Screening of crystals that contain arsenic for a chosen volume per atom

I searched 10 crystals that contain arsenic for a volume per atom of 10.18 Å³ within 0.10 Å³. The volume per atom of each candidate was computed individually with GFN1-xTB in tblite.

Below, each candidate is listed with its mean atomic mass, which is already known.

| candidate | structure | mean atomic mass (u) |
|---|---|---|
| Al2Ga3InAs4P2 | P1 | 61.63 |
| Al2GaAs3 | Cc | 58.08 |
| Ga5AsP4 | Imm2 | 54.74 |
| Al3GaAsP3 | R3m | 39.81 |
| AlGaAsP | P-4m2 | 50.65 |
| Al5AsP3N | R3m | 31.68 |
| Ga3InAs4 | Cm | 77.96 |
| B6AsN5 | R32 | 17.48 |
| Al2Ga2AsP3 | Amm2 | 45.16 |
| GaAs | rock salt | 72.32 |

For crystals that contain arsenic, earlier results indicate that the volume per atom is mostly larger where the mean atomic mass is higher. I chose the candidates accordingly.

A first calculation for GaAs gave 19.63 Å³. The value was too high. Al3GaAsP3 has a lower mean atomic mass (39.81 u) and gave 21.68 Å³. The result for Al3GaAsP3 moved away from the target, against the rule of thumb, so the mean atomic mass is not all that counts. With the result too high, a lower mean atomic mass was called for, and B6AsN5 (17.48 u) came next, giving 10.17 Å³. That places the crystal within the tolerance, and the search among the candidates ended there.